## Shortest interatomic distance of CdS (zinc blende) and the isotropic strain required for a given value

The shortest interatomic distance of CdS (zinc blende) is to be brought to 2.62 Å, within 0.01 Å, by adjusting the isotropic strain. Each run is a PBE calculation in the unnamed code. Results can be obtained at -0.73, 0, +1.96 and +4.69 % and at no other setting.

The search begins at +4.69 %, which gives 2.69 Å. The last value was too high, and stretching the lattice lengthens the bonds. Accordingly, 0 % is tried next and yields 2.57 Å.

A linear estimate from the last two results places the target near +1.95 %. The closest setting that can be used is +1.96 %, which yields 2.62 Å. This falls within the tolerance of the target, so the search ends.